# Finding the strain along [1-100] under uniaxial stress that gives HfNb2Mo3N6 (P3m1) a chosen mean nearest-neighbour distance

Which strain along [1-100] under uniaxial stress gives HfNb2Mo3N6 (P3m1) a mean nearest-neighbour distance of 2.1679 Å, within 0.0010 Å? To find out, we calculate the mean nearest-neighbour distance with PBEsol in VASP 6.6.1 at several settings. The choice is restricted to -3, -1.5, 0, +1.5 and +3 %, since these are the only settings at which a run can be made.

We begin at 0 % and obtain 2.1847 Å. So far the value is too high. Physics gives a clear hint here: stretching a crystal usually moves its atoms apart. Following that hint, we move to -3 % and obtain 2.1684 Å. This meets the tolerance, and no further runs are needed.